Let us find the strain along [1-100] under uniaxial stress at which RbVBr3 (P6_3/mmc) reaches a volume per atom of 29.59 Å³, to within 0.02 Å³. We try settings one at a time, calculating each with VASP at the PBEsol level. The available settings are limited to -1.5, -0.75, 0, +0.75 and +1.5 %.

Run one is at +1.5 % and yields 29.72 Å³. With the result too high, we use a piece of physics: stretching a crystal usually gives it more volume. That puts the next setting at +0.75 %, and the calculation gives 29.58 Å³.

That is close enough to the target of 29.59 Å³, and we can stop. An interpolation between the runs shows that exactly 29.59 Å³ would come at about +0.804 %.